We determine the biaxial strain in the (110) plane for which the mean nearest-neighbour distance of SrCu2O2 (I4_1/amd) comes to 1.9628 Å, within 0.0007 Å, by a sequence of calculations with PBEsol in Quantum ESPRESSO 7.5. At settings other than 0, +0.5, +1 and +1.5 %, no runs could be done.

The first run, at 0 %, gives 1.9492 Å. It is known that stretching a crystal usually moves its atoms apart. With the current value too low, the search therefore moves to +0.5 %, where the result is 1.9533 Å. By a linear estimate based on the last two runs, the target lies at about +1.66 %. The next run is therefore at +1.5 %, with the result 1.9626 Å. This result is close enough to the target of 1.9628 Å, so the search stops here, after three runs in total.